Among 10 crystals that contain indium, the aim is to find one with a minimum direct gap of 1.95 eV, within 0.09 eV. The minimum direct gap is calculated with r2SCAN in GPAW 26.7.0, one candidate at a time. The formation energy of every candidate is known from earlier calculations. The following table collects these values.

```
candidate  structure  formation energy (eV/atom)
InAgS2         I-42d                     −0.5924
In2AsP        Pmn2_1                     −0.3878
Al2InBP4        P3m1                     −0.3096
Al2InAsP2       Imm2                     −0.5977
In4SbAsP2      P-42m                     −0.3173
In2CdF4       I4/mmm                     −1.9697
In2CdGeP4      I-42m                     −0.2759
In2B3N5         Imm2                     −0.3103
Y2Sc2InN5       Immm                     −1.5966
MgInBr3         Pnma                     −1.4475
```

Among crystals that contain indium, a higher formation energy mostly goes with a smaller value of the minimum direct gap, according to earlier results. The search uses this relation.

The first candidate is In2AsP. Its minimum direct gap comes out as 0.51 eV. Since the result is too low, a candidate with a lower formation energy is chosen. Y2Sc2InN5 has a formation energy of −1.5966 eV/atom and gives 1.15 eV. Too low a value calls for a lower formation energy. The candidate In2CdF4, with −1.9697 eV/atom, is calculated next and gives 2.91 eV. The search ends without a match. The results so far and the rule that guided the search put the formation energy of the wanted crystal between −1.9697 eV/atom and −1.5966 eV/atom. None of the untried candidates falls in that range. The closest result was that of Y2Sc2InN5, at 1.15 eV.